Identifying one of the crystals of space group P4/mmm with a specified effective electron mass

Among 10 crystals of space group P4/mmm, a crystal with an effective electron mass of 0.511 mₑ is sought, within a tolerance of 0.010 mₑ. Each candidate is calculated in turn, with PBEsol in GPAW.

The table below lists the band gap of the candidates, taken from previous calculations.

```
candidate   band gap (eV)
Ba3Hf2SnO9           2.75
BaSr2Sn3O9           1.14
NaInICl              0.76
NaLiCl2              5.47
LaScAl2O6            1.99
Cs2SrSnCl6           1.45
CsRbMg2F6            7.01
LiTlI2               1.43
CsRbPb2Cl6           1.75
CaZrSeO2             1.82
```

Among crystals of space group P4/mmm, a larger band gap has in earlier results mostly gone with a larger effective electron mass, and the selection is made accordingly.

First, LaScAl2O6 was calculated, giving 0.702 mₑ.

The result exceeds the target. The next candidate is therefore NaInICl, whose band gap is smaller at 0.76 eV. Its result was 0.183 mₑ.

Drawing a straight line through the previous two results pointed to a band gap of about 1.54 eV. Among those left, Cs2SrSnCl6 (1.45 eV) was closest. Its result was 0.260 mₑ.

Too low. Following the rule of thumb, CaZrSeO2 was chosen next for its larger band gap of 1.82 eV, and it gave 0.433 mₑ.

After four runs, no crystal meeting the condition has been found. The results and the search rule together place the band gap of the wanted crystal between 1.82 eV and 1.99 eV, a range that no remaining candidate occupies. Nearest to the target of 0.511 mₑ was CaZrSeO2, with 0.433 mₑ.